# Selecting a crystal from crystals that contain cadmium by its bulk modulus

This search looks among 11 crystals that contain cadmium for one whose bulk modulus is 49.2 GPa within 0.7 GPa, calculating candidates one by one with PET-OMAD-S in UPET. The candidates and their volumes per atom, known from earlier calculations, are listed below.

```
candidate                  volume per atom (Å³)
Cd2SeS (R3m)                             26.385
KCdCl3 (cubic perovskite)                27.420
MgCd2TeS2 (P3m1)                         27.034
MgCdGe (half-Heusler)                    21.659
GaCdCu (Pmmm)                            17.558
Zn2CdTeSe2 (P3m1)                        26.103
ZnCd2Te2Se (P3m1)                        30.095
Mg2CdHg3S6 (Cm)                          24.224
ZnCd4Te5 (R3m)                           32.983
MgZnCdTe3 (P6_3mc)                       31.828
Cd4HgTe3Se2 (Imm2)                       31.770
```

For crystals that contain cadmium, earlier results indicate that the bulk modulus is mostly lower where the volume per atom is larger, and the search made use of this.

The first calculation, for MgZnCdTe3, yields 40.0 GPa. With the result too low, the search moves to KCdCl3, whose volume per atom of 27.420 Å³ is smaller, and obtains 34.1 GPa. The result for KCdCl3 moved away from the target, against the rule of thumb, so the volume per atom is not all that counts. The search continues. To raise the result, we choose a crystal with a smaller volume per atom, MgCdGe at 21.659 Å³, which gives 54.4 GPa. The straight line through the last two points reaches the target at a volume per atom near 23.135 Å³, and Mg2CdHg3S6, whose volume per atom of 24.224 Å³ is closest among those left, yields 57.5 GPa. With Mg2CdHg3S6, the result moves away from the target despite the rule of thumb, so the volume per atom is not the only factor. The search goes on. With the result too high, the search moves to MgCd2TeS2, whose volume per atom of 27.034 Å³ is larger, and obtains 49.2 GPa. Its value matches the target of 49.2 GPa within the tolerance, so this crystal is the one the search was looking for.